The task is to find the thickness of a film with (11-20) faces that brings the electron affinity of Zn3CdS4 (P3m1) to 3.512 eV, within 0.020 eV. Each run uses PBE in the unnamed plane-wave code. Only the settings 3.9, 5.9, 7.8 and 9.8 Å are available for this search.

Starting at 5.9 Å, the calculation gives 3.804 eV. That exceeds the target. To learn which way to go, a second run at 7.8 Å follows and returns 3.909 eV.

The value moved away from the target. A run on the other side, at 3.9 Å, gives 3.508 eV. This result is close enough to 3.512 eV, and the search ends after three runs.